# Data for SnP2S6 (single layer): electron affinity against biaxial strain in its plane

Sought: the biaxial strain in its plane that gives SnP2S6 (single layer) an electron affinity of 5.45 eV, within 0.01 eV. All runs were made with PBE+D3 in PySCF. Prior to these calculations, all structures were relaxed with PBE. No settings other than 0, +1, +2 and +4 % were considered in the calculations.

The search is started at 0 %, where 5.16 eV is obtained.

The extreme setting used first gave too low a value. Consequently, only the settings on one side were left to be tried, and the run with +1 % followed, yielding 5.23 eV.

The last two runs, joined by a straight line, place the target at about +4.1 %. At +4 %, the nearest setting available, 5.46 eV is obtained.

This value lies within the tolerance, so the search was concluded after three runs.